**The band gap of crystals with the wurtzite structure and the search for a wanted value**

Among 11 crystals with the wurtzite structure, the task is to identify a crystal whose band gap equals 4.1 eV within 0.2 eV. Each candidate in turn is calculated with HSE06@PBE in GPAW. The crystal structures were not relaxed with the method used for the properties but, in a preceding step, with PBEsol. Each candidate's mean atomic mass is known from the outset and is listed below.

| candidate | mean atomic mass (u) |
|---|---|
| CdSe | 96 |
| BeS | 21 |
| BeO | 13 |
| AlAs | 51 |
| ZnTe | 96 |
| BeSe | 44 |
| MgSe | 52 |
| LiBr | 43 |
| SiGe | 50 |
| BeTe | 68 |
| SiC | 20 |

The choice was guided by a trend seen in earlier results for crystals with the wurtzite structure, namely that a higher mean atomic mass mostly comes with a smaller band gap. The first candidate is LiBr, and its band gap comes out as 6.1 eV. Since the result lies above the target, the next candidate should have a higher mean atomic mass. This is BeTe, with 68 u, and its calculation gives 2.8 eV. By a linear estimate from the last two runs, the target lies at a mean atomic mass of about 58 u. The calculation for the nearest remaining candidate, MgSe with 52 u, gives 3.6 eV. The last two results define a straight line that reaches the target at a mean atomic mass of about 42 u. Of the candidates not yet calculated, BeSe (44 u) is closest, and its result is 4.1 eV. With this result the search is complete: this crystal is the one that was looked for, and it took four runs to find it.